## Choosing the pressure that gives HgPbSe2 (P-6m2) its target mean nearest-neighbour distance

We seek the pressure at which HgPbSe2 (P-6m2) has a mean nearest-neighbour distance of 2.703 Å (tolerance 0.001 Å). The mean nearest-neighbour distance is calculated with PBE+D3(BJ), using VASP. Only 0, 0.5, 1 and 2 GPa may be used as settings for the runs.

We start at 0 GPa and obtain 2.723 Å.

So far the result is too high, and pressure usually brings the atoms closer together. This points to 1 GPa, where we obtain 2.713 Å.

A straight line through the last two runs reaches the target at about 2.00 GPa. The nearest available setting is 2 GPa, which gives 2.703 Å.

The result agrees with the target of 2.703 Å within the tolerance, so no further runs are needed.